At which strain along [110] under uniaxial stress does the minimum direct gap of Ba2ZrO4 (I4/mmm) reach 3.28 eV, within 0.01 eV? PBE calculations in Quantum ESPRESSO answer this. Calculations are available only at -3, -1.5, 0, +1.5 and +3 %.

The first run, at 0 %, gives 3.24 eV. The value is below the target. With one point the direction is unknown, so the next run is at +1.5 %, giving 3.19 eV. A linear estimate through the last two points gives about -1.2 %, so the next run is at -1.5 %. It yields 3.28 eV. The result lies within the tolerance, and the search stops here.